The question here is at which biaxial strain in the (0001) plane the in-plane stress of GaIn5P6 (P3m1) reaches 1.5 GPa, within 0.3 GPa. We answer it with PET-OMat-S calculations in UPET 0.3.1. The calculations are restricted to the following settings: -2, -1, +1 and +2 %.

The first run, at −2 %, gives −2.8 GPa. With the value too low, the choice of the next setting follows from the fact that more stretching needs more tensile stress. Accordingly, +1 % is tried next, and it yields 1.3 GPa. Since this matches the target of 1.5 GPa within the tolerance, no further runs are needed.